### Matching a set effective electron mass within crystals that contain mercury

Among 13 crystals that contain mercury, the search looks for an effective electron mass of 0.35 mₑ, within 0.03 mₑ. Each candidate receives its own calculation with PBE in CP2K. Earlier calculations provide the band gap of every candidate. The table shows these values.

| candidate | structure | band gap (eV) |
|---|---|---|
| Na2HgO2 | I4/mmm | 1.660 |
| Sr2MnHgO4 | P4/mmm | 0.628 |
| Na2HgSe2 | I4/mmm | 0.999 |
| Ba2HgB2O6 | R-3m | 1.423 |
| Zn5HgS6 | P3m1 | 0.850 |
| Li6HgCl8 | Fm-3m | 2.479 |
| Hg2As3I | C2/c | 0.627 |
| Y2ZrHgO6 | P2_1/c | 2.357 |
| Mg2CdHgTe4 | Cm | 0.929 |
| Na2HgS2 | I4/mmm | 1.503 |
| ZrTa2HgO8 | Cm | 1.705 |
| HgHF | half-Heusler | 0.749 |
| Zn2Cd2HgS5 | R3m | 0.584 |

In earlier results for crystals that contain mercury, the effective electron mass is mostly larger when the band gap is larger. The candidates are chosen with this in mind. A calculation for Li6HgCl8, the first candidate, gives an effective electron mass of 0.49 mₑ. That is too high, so the next candidate has a smaller band gap: Y2ZrHgO6, with a band gap of 2.357 eV. It gives 1.08 mₑ. Y2ZrHgO6 moves the result away from the target, which shows that the band gap alone does not decide the outcome. Since the value lies above the target, the search picks HgHF, whose band gap of 0.749 eV is smaller. It gives 0.24 mₑ. The last two results, joined by a straight line, point to a band gap of about 0.960 eV. Mg2CdHgTe4 (0.929 eV) lies nearest and gives 0.09 mₑ. Against the rule of thumb, Mg2CdHgTe4 lands further from the target. The band gap is not all that counts. Since the value lies below the target, the search picks Na2HgS2, whose band gap of 1.503 eV is larger. It gives 0.34 mₑ. This matches the target of 0.35 mₑ, and the search ends after five runs.